Which of 12 crystals of four elements has a formation energy of −1.362 eV/atom, within 0.090 eV/atom? The formation energy is calculated for one candidate at a time with PBE in VASP. For each candidate, earlier calculations provide the mean nearest-neighbour distance:

```
candidate	mean nearest-neighbour distance (Å)
Co2Ni2SiGe3 (Pm)	2.3253
CsLuTeSe (Pmm2)	2.9651
BaCaZnN2 (Cmcm)	2.1151
TaAl6Cu2Mo2 (Cm)	2.6239
Al5SbAs3P3 (Cm)	2.4328
ZrTiSn2O6 (P4/mmm)	2.1511
CuAgAuSn (F-43m)	2.8681
Sc2CuGeN4 (P-6m2)	2.0334
MnCoC2O6 (R-3)	1.4722
Mg2CuGeO4 (Cm)	2.0286
MnFe4Pd2Pt (Pmmm)	2.6542
BaCaZr2O6 (I-42m)	2.2189
```

Earlier results for crystals of four elements show that those with a larger mean nearest-neighbour distance mostly also have a higher formation energy. This guides the choice of candidates.

A first calculation, for Sc2CuGeN4, yields a formation energy of −0.478 eV/atom.

Too high. Moving to a smaller mean nearest-neighbour distance, the next choice is MnCoC2O6 (1.4722 Å), which yields −1.299 eV/atom.

The target of −1.362 eV/atom is met within the tolerance by this crystal, and no further candidates are needed.